Pressure as a control on the density of Cs2Ge2I3Br3 (Pmmm)

This exercise finds the pressure giving Cs2Ge2I3Br3 (Pmmm) a density of 4.609 g/cm³, within 0.010 g/cm³. All runs are PBE calculations in GPAW. The calculations can be set up for the following settings and no others: 0, 0.5, 1 and 1.5 GPa.

A first run at 0 GPa returns 4.322 g/cm³.

It is known that pressure raises the density. The value so far is too low, so the next run uses 0.5 GPa, with a result of 4.425 g/cm³.

The linear estimate from the last two runs is about 1.39 GPa. We use the closest setting, 1.5 GPa, and get 4.608 g/cm³.

This falls within the tolerance. The search is complete after three runs.